## Strain along [0001] under uniaxial stress required for a target transverse strain in CrIn2O6 (P-31m)

Sought: the strain along [0001] under uniaxial stress that gives CrIn2O6 (P-31m) a transverse strain of 0.43 % ± 0.09 %. Method: PBEsol. Program: VASP. Calculations are available only at -3, -1.5, +1.5 and +3 %.

Starting at +3 %, the value obtained is -0.85 %. It is known that a crystal that is stretched in one direction usually shrinks across it. As the value so far is too low, the search continued with +1.5 %. The result was -0.43 %. By a linear estimate from the two latest runs, the target lies at about -1.6 %. The run is made at -1.5 %, the nearest possible setting, and gives 0.43 %. This satisfies the tolerance for the target value 0.43 %, and the search ends after three runs.

Below, each run described above appears in the order it was made.

```
strain (%)  transverse strain (%)
3                           -0.85
1.5                         -0.43
-1.5                         0.43
```